12 crystals that contain gallium. Looking for a minimum direct gap of 2.06 eV (within 0.10 eV). One calculation per candidate, r2SCAN in GPAW 26.7.0. Relaxation was done separately, with PBEsol.

Candidates and their mean atomic mass, known in advance:

| candidate | structure | mean atomic mass (u) |
|---|---|---|
| GaAl3N4 | Cm | 25.8 |
| GaN | zinc blende | 41.9 |
| Ga3AlN4 | P3m1 | 36.5 |
| ScAl2GaN4 | P-42m | 28.1 |
| GaInP2 | P-4m2 | 61.6 |
| CsRbGa6 | Cm | 79.6 |
| Ga2InAsP2 | P3m1 | 65.2 |
| ScGaN2 | P-3m1 | 35.7 |
| AlGaIn4N6 | Cm | 53.3 |
| AlGaSbAs | R3m | 73.3 |
| YGaN2 | R-3m | 46.7 |
| Ga4SbAsP2 | Pmm2 | 67.2 |

Earlier results on crystals that contain gallium: as the mean atomic mass rises, the minimum direct gap mostly falls. A higher mean atomic mass usually means a smaller minimum direct gap. This guides which candidate to try.

First candidate: ScGaN2. Minimum direct gap: 1.44 eV. Under target, so lower mean atomic mass next. Candidate GaAl3N4, mean atomic mass 25.8 u. Result: 4.18 eV. Over target, so higher mean atomic mass next. Candidate ScAl2GaN4, mean atomic mass 28.1 u. Result: 4.00 eV. Result: none. Wanted a crystal with a mean atomic mass between 28.1 u and 35.7 u. This follows from the results so far and the rule that guided the search. No remaining candidate has a value there. ScGaN2 was nearest, at 1.44 eV.